I am looking for a crystal among 14 crystals of space group Cmcm whose longitudinal speed of sound is 4.782 km/s, give or take 0.200 km/s. Each candidate is calculated separately with PBEsol in VASP.

The candidates and their volumes per atom, taken from earlier calculations, are listed below.

```
candidate  volume per atom (Å³)
YGa                        23.2
MoO3                       14.1
InCl                       27.6
Ni2W                       12.0
CsLiO                      25.3
MgZnHF3                    10.8
Na2Li                      30.9
Li2SeO4                    10.9
MgMoO4                     13.1
GdCN2F                     11.8
TiAl2                      15.8
K2AuP                      27.3
SrCaZnN2                   17.2
CsKCl2                     34.6
```

Earlier results for crystals of space group Cmcm show that those with a larger volume per atom mostly have a lower longitudinal speed of sound. This relation guides the choice among the candidates.

1. The first calculation, for CsKCl2, gives a longitudinal speed of sound of 2.791 km/s.
2. The value lies below the target, which points to a smaller volume per atom. The next candidate is YGa, with 23.2 Å³, and it yields 4.853 km/s.

That is within tolerance of the target, so this is the crystal the search was for.